### The biaxial strain in the (0001) plane required for a target c-axis Drude plasma energy in Y2C (R-3m)

At which biaxial strain in the (0001) plane does Y2C (R-3m) attain a c-axis Drude plasma energy of 2.078 eV, to within 0.020 eV? This was determined from PBEsol calculations performed with VASP. Calculations are available only at the following settings: -3, -2, -1 and 0 %.

We began at 0 %, which yields 1.775 eV.

The first run used the extreme setting and returned a value that was too low. This left settings on a single side of it, of which -1 % was tried next. The result was 1.881 eV.

The straight line through the last two points meets the target at roughly -2.9 %. We therefore ran -3 %, the nearest available setting, and obtained 2.078 eV.

This agrees with the target of 2.078 eV within the tolerance, and the search ends after three runs.

For reference, all calculations are collected below in the sequence in which they were carried out.

```
strain (%),c-axis Drude plasma energy (eV)
0,1.775
-1,1.881
-3,2.078
```